## Matching a target band gap within crystals of space group Fm-3m

Which of 10 crystals of space group Fm-3m has a band gap of 2.00 eV, within 0.10 eV? You calculate the band gap for one candidate at a time with PBE in Elk 10.4.9. The structures come from an earlier relaxation with PBEsol, not with the method used here.

You start from the known mean atomic masses of the candidates, listed below.

\begin{tabular}{lr}
\hline
candidate & mean atomic mass (u) \\
\hline
Cs2SnBr6 & 95.99 \\
Cs2SnCl6 & 66.36 \\
Cs2SnI6 & 127.33 \\
Ba3Li & 104.73 \\
Cs2LiInCl6 & 60.03 \\
Na2TaNbO6 & 41.58 \\
LiPt7 & 171.56 \\
Rb2PtI6 & 125.27 \\
Cs2AgBiBr6 & 106.21 \\
Li3Pt & 53.98 \\
\hline
\end{tabular}

For crystals of space group Fm-3m, previous calculations show that mean atomic mass and band gap mostly move in opposite directions. A higher mean atomic mass thus points to a smaller band gap, and we choose accordingly.

Cs2SnI6 comes first, with a band gap of 0.00 eV. Too low, so you choose Li3Pt, whose mean atomic mass is lower at 53.98 u. The calculation gives 0.00 eV. Since the value falls short of the target, Na2TaNbO6 comes next, with a lower mean atomic mass of 41.58 u. It gives 1.99 eV. The value is close enough to 2.00 eV, so this crystal is the answer.